This record follows a search for the strain along [110] under uniaxial stress that brings the volume per atom of ScInN2 (P4/mmm) to 11.794 Å³, within 0.010 Å³. All runs used PBEsol in GPAW 26.7.0. Keep in mind that runs exist for -3, -2, -1 and 0 % only.

At -2 %, the first run gives 11.771 Å³. The value so far is too low. Since stretching a crystal usually gives it more volume, the next run moves to 0 %, which gives 11.871 Å³.

With the target somewhere between the results at -2 % and 0 %, the next run goes to -1 % and gives 11.820 Å³. No setting reaches the target. The neighbouring settings -2 % and -1 % give results on either side of 11.794 Å³, but neither is within the tolerance. The closer one is -2 %, with 11.771 Å³. A straight line between the two results reaches 11.794 Å³ at about -1.5 %.